Which biaxial strain in the (001) plane gives HfGeO4 (I4_1/a) a strain normal to the plane of 1.347 %, within 0.200 %? Calculations with PET-OMAD-S+D3(BJ) in UPET 0.3.1 will tell us. The runs available to us cover -3, -1.5, +1.5 and +3 %, and nothing in between.

First we try +3 %, which gives -2.276 %. Here is the reasoning. The value is too low, and a crystal that is stretched in a plane usually gets thinner across it. Following that, we pick +1.5 % and get -1.165 %. If the change were linear, the target would be at about -1.9 %. Nearest to that is -1.5 %, and the run there gives 1.262 %. That is within the tolerance, so we stop.

Below is every run from the steps above, kept in the order they happened.

| strain (%) | normal strain (%) |
|---|---|
| 3 | -2.276 |
| 1.5 | -1.165 |
| -1.5 | 1.262 |